This entry seeks the biaxial strain in the (0001) plane at which ScInO3 (R3c) has a mean nearest-neighbour distance of 2.060 Å. A deviation of 0.003 Å is accepted. The runs use PBEsol in GPAW. Only the settings -2.4, -1.2, 0, +1.2 and +2.4 % are available for runs.

A first calculation at -2.4 % yields 2.048 Å. The value so far is too low. It is known that stretching a crystal usually moves its atoms apart. The next setting is chosen on the side this points to. That setting is -1.2 %. It gives 2.060 Å. The result at -1.2 % is 2.060 Å. This satisfies the target of 2.060 Å. The search took two runs.